Among 12 crystals of space group Cmc2_1, a crystal is sought with a density of 3.19 g/cm³, within a tolerance of 0.20 g/cm³. The density of each candidate is calculated in turn with PET-OMAD-S, using UPET.

Each candidate is listed below with its mean atomic mass, which does not need to be calculated.

| candidate | mean atomic mass (u) |
|---|---|
| Mg2PN3 | 20.3 |
| WMo2N3 | 69.6 |
| AlIn2N3 | 49.8 |
| LiGe2N3 | 32.4 |
| Sc2AlN3 | 26.5 |
| Al3PN2 | 23.3 |
| Si2SnC3 | 35.2 |
| Sc2GaN3 | 33.6 |
| Ni3PtSi4 | 60.4 |
| BaSrCuP2 | 70.1 |
| MoAsP | 67.3 |
| BaCuF4 | 46.1 |

Among crystals of space group Cmc2_1, a higher mean atomic mass has in earlier results mostly gone together with a higher density. The search draws on this tendency.

The first candidate is WMo2N3, for which the density comes out as 11.74 g/cm³. The result lies above the target. A candidate with a lower mean atomic mass is therefore selected, namely Mg2PN3, at 20.3 u, and its calculation yields 3.10 g/cm³. The result matches the target of 3.19 g/cm³, so this crystal is the one sought.